Calculations with SevenNet-l3i5 in SevenNet were run to find the share of Al replaced by Ga that brought the mean nearest-neighbour distance of TiAl3O6 (R3) to 1.960 Å within 0.003 Å. Runs were restricted to 0, 33.3, 66.7 and 100 %.

A first calculation at 66.7 % returned 1.934 Å. The first value was below the target. A probe at 33.3 % was made next and yielded 1.918 Å. Reversing direction after the wrong step, a run at 100 % yielded 1.961 Å. The result met the target of 1.960 Å within the tolerance, so no further runs were made.